Target: a volume per atom of 22.71 Å³ for ZrHf2SnS8 (P2/m), within 0.05 Å³. The setting varied is biaxial strain in the (001) plane, and each run uses MACE-MPA-0+D3(BJ) in MACE. Only the following settings can be calculated: 0, +1.2, +2.4 and +3.6 %.

The search starts at +1.2 %, which gives 22.35 Å³. The value so far is too low. Since stretching a crystal usually gives it more volume, the next setting is +3.6 %, which gives 23.01 Å³. The straight line through the two most recent runs meets the target at about +2.5 %. At +2.4 %, the nearest setting, the result is 22.69 Å³. This is within the tolerance, so the search ends.